The question is at which pressure the density of N (Pa-3) reaches 1.561 g/cm³, within 0.020 g/cm³. I answered it with HSE06+D3 calculations in VASP. For this one, runs can be done at 0, 1.5, 3 and 4.5 GPa and nowhere in between.

At 0 GPa the result is 1.091 g/cm³. At this point the result is too low. The physics helps here: pressure raises the density. So 3 GPa is the sensible next step, and it returns 1.457 g/cm³. A straight line through the last two runs reaches the target at about 3.9 GPa. The nearest available setting is 4.5 GPa, which gives 1.566 g/cm³. The run at 4.5 GPa gives 1.566 g/cm³, which meets the target of 1.561 g/cm³. In all, that was three runs.